At what biaxial strain in the (001) plane does the band gap of YTaO4 (P2/c) come to 4.006 eV, within 0.004 eV? Calculations with LDA in SIESTA answer this. The available settings are limited to -2.25, -1.5, -0.75 and 0 %.

We start at -1.5 % and get 3.973 eV. Since the value is too low and one run shows no direction, we add a run at -2.25 %. It comes out at 4.004 eV. This lies within the tolerance around the target of 4.006 eV, and the search stops after two runs.